This section identifies which of 13 crystals of space group Cm has a volume per atom of 17.547 Å³, within 0.800 Å³. The volume per atom is calculated for one candidate at a time with LDA in CP2K 2026.2.

For each candidate, the mean atomic mass is available in advance:

| candidate | mean atomic mass (u) |
|---|---|
| AlGa3SbPN2 | 52.1 |
| Si5GeSnC | 43.0 |
| MgZn3O4 | 35.6 |
| AlInB2N4 | 27.4 |
| MgTiO3 | 24.0 |
| ZnInCuSe3 | 80.1 |
| Ge4SnTe5 | 104.7 |
| Sb4Te5Se | 120.4 |
| Ge2Bi2Te3SeS | 117.5 |
| Cd4Pb4SeS7 | 98.9 |
| Cd6Te5Se | 116.0 |
| Cd2Si2P3I3 | 75.5 |
| AlInBSb3 | 86.3 |

Earlier calculations on crystals of space group Cm indicate that mean atomic mass and volume per atom mostly rise together: a higher mean atomic mass usually accompanies a larger volume per atom. The candidates are chosen accordingly.

The initial calculation, for AlInB2N4, yields 9.853 Å³. As the result falls short of the target, the next candidate has a higher mean atomic mass. This is AlGa3SbPN2, at 52.1 u, which gives 17.009 Å³. The result matches the target of 17.547 Å³ within the tolerance, so this is the crystal that was looked for.